Looking through crystals that contain strontium for the right shear modulus

Which of the 14 crystals that contain strontium has a shear modulus of 11 GPa, give or take 2 GPa? I checked one candidate at a time with MACE-MPA-0 calculations in MACE.

From calculations done before, the formation energy of each candidate is as follows:

| candidate | structure | formation energy (eV/atom) |
|---|---|---|
| Rb5Sr2As3 | I4/mmm | -0.5341 |
| SrGeS3 | cubic perovskite | -0.7695 |
| Sr4As2O | I4/mmm | -1.6504 |
| BaSrTiNbO6 | F-43m | -3.0952 |
| SrPdO2 | P4/mmm | -1.7159 |
| Sr3SnO | Pm-3m | -1.5655 |
| Sr2TiO4 | I4/mmm | -3.1906 |
| SrTiO3 | R3m | -3.2976 |
| SrSn2PbO6 | Amm2 | -1.9517 |
| BaSr5O6 | P-62m | -2.7376 |
| Sr2SnPbO6 | P4/mmm | -2.0430 |
| SrCaRu2O6 | Fm-3m | -1.8438 |
| Sr2Mg3As2O2 | I4/mmm | -1.7284 |
| SrCaAu4O8 | I-4 | -1.2021 |

Earlier results for crystals that contain strontium show that those with a higher formation energy mostly have a lower shear modulus, so I used that to guide the choice.

Starting with Sr4As2O, I got a shear modulus of 29 GPa.

The value was above the target. Going to a higher formation energy meant SrGeS3, at -0.7695 eV/atom, which gave 23 GPa.

Too high, so I picked Rb5Sr2As3, whose formation energy of -0.5341 eV/atom is higher. Its result was 10 GPa.

That puts it within the tolerance, so I stopped the search with this crystal.